**Finding the biaxial strain in the (001) plane that gives Ta2AsP (Imm2) the wanted volume per atom**

The aim is to locate the biaxial strain in the (001) plane for which Ta2AsP (Imm2) has a volume per atom of 16.03 Å³, accurate to 0.03 Å³, and GPAW calculations at the rSCAN level serve this purpose. Calculations are available only at -3, -2, -1 and 0 %, so the answer has to be drawn from these settings.

The first run, at 0 %, gives 16.52 Å³. The result so far was too high, and since stretching a crystal usually gives it more volume, the next run used −2 %, which gave 16.18 Å³. A straight line through the last two runs reaches the target at about −2.9 %, and the nearest available setting, −3 %, gives 16.02 Å³. This value is within the tolerance of the target, so no further runs were needed, and the search was complete after three runs.